**Picking one of the crystals that contain tellurium by its Debye temperature**

The task: among 13 crystals that contain tellurium, find one whose Debye temperature is 148.7 K, within 6.0 K. We run Stillinger-Weber in LAMMPS for one crystal at a time.

Here is the mean atomic mass of each candidate. These values are already known.

```
candidate           mean atomic mass (u)
HgCdTe2 (Cm)                      142.05
Cd3Hg2Te4S (Cm)                   128.09
Hg4TeSeS2 (Pm)                    134.13
Zn4TeS3 (Cm)                       60.66
Hg3TeS2 (I-4m2)                   132.25
Zn8Cd2TeSe4S5 (Pm)                 67.58
Cd5Hg2TeS6 (R3m)                   91.66
Zn5Hg2Te6Se (Imm2)                112.33
ZnCd2HgTe4 (Cm)                   125.15
Cd5Te4Se (Imm2)                   115.14
Hg5Te4S (R3m)                     154.54
Cd2HgTeSeS (C2)                   110.67
Hg4TeS3 (P-43m)                   128.27
```

Earlier results give us a rule of thumb for crystals that contain tellurium. When the mean atomic mass is higher, the Debye temperature is mostly lower. This guides which candidate we try.

1. We begin with Zn4TeS3 and get 322.6 K.
2. The result is too high. We move to a higher mean atomic mass and take HgCdTe2 (142.05 u). It gives 161.3 K.
3. From the last two results, a straight line points to a mean atomic mass of roughly 148.41 u. We take Hg5Te4S, with 154.54 u, as the closest. It gives 146.3 K.

So the search ends here, after three runs. This is the crystal we wanted.